Looking through crystals of space group P4/mmm for a crystal of the right entropy at 298 K

Out of 11 crystals of space group P4/mmm, which one has an entropy at 298 K of 29 J/(K·mol of atoms), to within 1 J/(K·mol of atoms)? I calculated the candidates one by one with PET-OMAD-S in UPET 0.3.1.

Earlier calculations give the volume per atom for every candidate, listed below.

| candidate | volume per atom (Å³) |
|---|---|
| PdIr | 14.20 |
| NiRu | 11.93 |
| HfTaCN | 11.18 |
| TiTaCN | 10.21 |
| LuTiN2 | 10.87 |
| ZrTaCN | 11.36 |
| RbCu4S3 | 17.34 |
| AlCuIr2 | 12.97 |
| HfNbC2 | 11.57 |
| YPbS2 | 23.04 |
| Ti2RuMo | 14.67 |

Earlier results for crystals of space group P4/mmm suggest that a larger volume per atom usually goes with a higher entropy at 298 K, and we use that to guide the choice.

First up is RbCu4S3, and its entropy at 298 K is 40 J/(K·mol of atoms). Too high, so the next choice is NiRu, whose volume per atom is smaller at 11.93 Å³. The result is 29 J/(K·mol of atoms). So NiRu is the answer, with 29 J/(K·mol of atoms). In total this needed two runs.